**Selecting from crystals of space group Immm that contain nitrogen by band gap**

We search 9 crystals of space group Immm that contain nitrogen for a band gap of 2.710 eV. The tolerance is 0.100 eV. Candidates are calculated one after the other with r2SCAN in VASP. We used structures relaxed with PBE.

The mean atomic mass is known for every candidate. It is listed below.

```
candidate	mean atomic mass (u)
YIn2N3	60.1
Nb3CN2	53.1
Hf2TiN3	74.5
Sc2BiN3	56.8
Al2InN3	35.1
Al2BN3	17.8
LuSc2N3	51.2
YGa4N5	43.8
ZrHf4N5	87.5
```

Earlier results for crystals of space group Immm that contain nitrogen show that a higher mean atomic mass mostly goes with a smaller band gap. This guides the choice. The search begins with Sc2BiN3, which gives 0.718 eV. Since this is too low, a crystal with a lower mean atomic mass is taken next: Al2BN3, with a mean atomic mass of 17.8 u, which gives 2.726 eV. It meets the target within the tolerance. The search ends after two runs.